# Matching a required mean nearest-neighbour distance within crystals of space group I-4

This entry searches 12 crystals of space group I-4 for a mean nearest-neighbour distance of 1.8782 Å within 0.0400 Å, calculating one candidate at a time by PBEsol in GPAW 26.7.0.

Each candidate's mean atomic mass is given below. These values are known before the search starts.

| candidate | mean atomic mass (u) |
|---|---|
| ZnCu2PbS4 | 66.0 |
| AlInHgTe4 | 121.8 |
| AlInCdTe4 | 109.2 |
| Si9Sn | 37.1 |
| Li2AlInTe4 | 83.3 |
| ZrHfTiSiSe8 | 81.5 |
| AlSbO4 | 35.5 |
| V2AsPO8 | 28.0 |
| AlGa4Bi5 | 135.1 |
| Ga2CuAuSe4 | 89.5 |
| BBiO4 | 47.3 |
| CdAg2SnSe4 | 95.3 |

In earlier results for crystals of space group I-4, crystals with a higher mean atomic mass mostly had a larger mean nearest-neighbour distance. I rely on this when picking the next candidate.

The first candidate is Li2AlInTe4, and its mean nearest-neighbour distance comes out as 2.6725 Å. The value exceeds the target. Next comes V2AsPO8, with a lower mean atomic mass of 28.0 u, and it gives 1.6778 Å. On a straight line through the last two results the target lies at a mean atomic mass of about 39.1 u, so I go to Si9Sn, which comes nearest among the rest at 37.1 u. It yields 2.3764 Å. The linear estimate through the last two points is a mean atomic mass of 30.6 u. The nearest candidate still open is AlSbO4, with 35.5 u. The result is 1.7813 Å. After four runs, I have not found a suitable crystal. The results and the search rule place the mean atomic mass of the wanted crystal between 35.5 u and 37.1 u, and no candidate left untried lies in that interval. The nearest value I obtained was 1.7813 Å, for AlSbO4.